### Finding a target formation energy among crystals that contain rhenium

Task: which of 12 crystals that contain rhenium has a formation energy of -1.1396 eV/atom, within 0.0800 eV/atom? We calculate the formation energy with PBE in SIESTA 5.4.2, one candidate at a time.

Earlier calculations provide one more number per candidate, the mean nearest-neighbour distance. See the table.

```
candidate            mean nearest-neighbour distance (Å)
TiTaNb2Re4 (P2_1/m)                                 2.73
Sr2MgReS6 (Fm-3m)                                   2.57
ReMoO6 (P4/nmm)                                     1.85
ZrHfRe2W2 (Imm2)                                    2.82
SrCaRe2Bi4 (P4mm)                                   3.04
Zn4GaRe (F-43m)                                     2.62
HfVRe (Imma)                                        2.76
Be4GaRe (F-43m)                                     2.29
Zr2Cr2ReW (C2/m)                                    2.74
YRe2SiC (Cmcm)                                      2.21
K2ReCl2F4 (P4/mmm)                                  2.48
ScRe2SiC (Cmcm)                                     2.18
```

For crystals that contain rhenium, earlier results show that a larger mean nearest-neighbour distance mostly goes with a higher formation energy. We use this to pick the next candidate.

We start with HfVRe. Its formation energy comes out as -0.4146 eV/atom. The result is too high. Next comes a crystal with a smaller mean nearest-neighbour distance. We take K2ReCl2F4 (2.48 Å) and get -1.7929 eV/atom. From the last two points, a straight line suggests a mean nearest-neighbour distance near 2.61 Å. We take Zn4GaRe, which has 2.62 Å. The result is 0.2499 eV/atom. The linear estimate for the mean nearest-neighbour distance is about 2.52 Å. No crystal left matches it exactly. Sr2MgReS6 comes closest with 2.57 Å and gives -1.1658 eV/atom. The search ends here, after four runs. This is the crystal we looked for.